The aim of this series of runs is to find the share of Te replaced by Se at which the lattice parameter c of NbBiTe4 (Pmn2_1) reaches 11.829 Å, within 0.040 Å. Each run is a PBE+D3(BJ) calculation in GPAW. Runs can be carried out at 0, 25, 62.5, 87.5 and 100 % and at no other settings.

Starting at 87.5 %, the value obtained is 12.108 Å. The result is too high, but one run cannot show which way the setting should change, so the next calculation is done at 25 %. It gives 12.537 Å. That step moved away from the target. The search therefore turns to the other side, and the run at 100 % yields 11.848 Å. As this lies within the tolerance of the target, the search ended at this point.